**A search among crystals of space group C2 for a chosen band gap**

I sought, among 11 crystals of space group C2, a crystal with a band gap of 1.311 eV within 0.100 eV. The band gap was computed with PBE in SIESTA, one candidate at a time. I begin with the formation energy of the candidates, known from earlier calculations and given in the table below.

| candidate | formation energy (eV/atom) |
|---|---|
| Zr6Hf2C3N5 | -1.6449 |
| Si2SnO6 | -2.1949 |
| Sc4N3F3 | -2.6298 |
| SiGe2SnS8 | -0.3562 |
| Si3Sn | 0.2508 |
| Si3SnO8 | -2.2195 |
| In4N3F3 | -0.9199 |
| Ta2AsPO10 | -2.1998 |
| Sc2TaNbO8 | -3.1685 |
| YSc2Al2InN6 | -1.3528 |
| LaTa2AlO8 | -2.9369 |

Earlier results for crystals of space group C2 show that those with a higher formation energy mostly have a smaller band gap. I use this to guide the choice of the next candidate.

1. The first candidate is Si3Sn, with a band gap of 0.000 eV.
2. As the value is too low, I went on to SiGe2SnS8, whose formation energy of -0.3562 eV/atom is lower. The calculation gives 1.360 eV.

That matches the target of 1.311 eV, and the search among the crystals is complete.